The biaxial strain in the (0001) plane is sought at which the volume per atom of CrWN2 (P-6m2) reaches 8.972 Å³, within 0.010 Å³. This is answered by calculations with PBEsol in VASP 6.6.1. Runs are possible only at -1.5, -1, -0.5 and 0 %.

A first run at 0 % gives 9.114 Å³.

-1 % is chosen next. The reason is that the current value is too high and stretching a crystal usually gives it more volume. The run at -1 % gives 8.973 Å³. The result is close enough to 8.972 Å³, and the search is complete.